From a set of 12 crystals that contain osmium, a crystal with a maximum zone-centre phonon frequency without LO shift of 518 cm⁻¹ (tolerance 20 cm⁻¹) is sought. The calculations are carried out with PBE in the unnamed plane-wave code, for one candidate at a time. For each candidate, the mean nearest-neighbour distance is available from earlier work and appears in the table below.

```
candidate  structure  mean nearest-neighbour distance (Å)
LaOs4Bi12       Im-3                                2.796
OsAsP         Pmn2_1                                2.361
LiOsGe2O6      Fm-3m                                2.054
LiOsSn2O6      Fm-3m                                2.085
LiOsPb2O6      Fm-3m                                2.098
OsP2            Pnnm                                2.291
Al2Os         I4/mmm                                2.624
LiOsSi2O6      Fm-3m                                2.043
Ca2LiOsO6      Fm-3m                                2.060
NbOsO4          Cmmm                                2.015
Ti2MnOs      Heusler                                2.638
OsO3       ReO3 type                                1.879
```

In earlier results for crystals that contain osmium, those with a larger mean nearest-neighbour distance have, for the most part, a lower maximum zone-centre phonon frequency without LO shift. The selection of candidates takes this into account.

The search begins with Ca2LiOsO6, for which the calculated maximum zone-centre phonon frequency without LO shift is 810 cm⁻¹. That is too high, so the next candidate has a larger mean nearest-neighbour distance: OsAsP, at 2.361 Å. It gives 463 cm⁻¹. From the last two results, a linear estimate suggests a mean nearest-neighbour distance of about 2.313 Å. The nearest candidate still available is OsP2, with a mean nearest-neighbour distance of 2.291 Å. It returns 522 cm⁻¹. The result is within the tolerance, and the search ends with this crystal.